We look for a crystal with a minimum direct gap of 1.0 eV, within 0.2 eV, among 11 crystals of two elements, calculating one candidate after another with LDA in GPAW. The crystal structures had already been relaxed with HSE06 before these calculations were made.

Each candidate comes with a known mean atomic mass, listed here:

```
candidate          mean atomic mass (u)
In2S3 (R-3c)                       65.2
SnO2 (fluorite)                    50.2
ZnS (P6_3mc)                       48.7
GaN (wurtzite)                     41.9
HfO2 (P4_2/nmc)                    70.2
SnS (Cmcm)                         75.4
SiO2 (rutile)                      20.0
TeO2 (P2_12_12_1)                  53.2
ZnTe (wurtzite)                    96.5
SiN2 (Pa-3)                        18.7
SiSn (P6_3mc)                      73.4
```

The choice is guided by what earlier results show for crystals of two elements: those with a higher mean atomic mass mostly have a smaller minimum direct gap.

For HfO2, the first crystal calculated, the minimum direct gap is 4.6 eV.

Since the value is above the target, a crystal with a higher mean atomic mass comes next. ZnTe, whose mean atomic mass is 96.5 u, yields 1.0 eV.

This is the crystal being sought, so the search ends here.